# Progress report: biaxial strain in the (001) plane and the in-plane stress of MgZnO2 (Cm)

For MgZnO2 (Cm), I want to know at which biaxial strain in the (001) plane the in-plane stress equals 2.251 GPa to within 0.200 GPa. I run LAMMPS 22 Jul 2025 with rigid-ion Morse at a series of settings to find out. My runs are restricted to -1.6, -0.8, +0.8 and +1.6 %.

My first calculation was at -0.8 %. The result is -1.262 GPa.

The value so far was too low. Since more stretching needs more tensile stress, I moved to +0.8 %, on the side this points to, and obtained 1.198 GPa.

The linear estimate from the last two runs is about +1.48 %. At +1.6 %, the nearest setting I can use, the result is 2.349 GPa.

This is within the tolerance, so I stopped the search after three runs.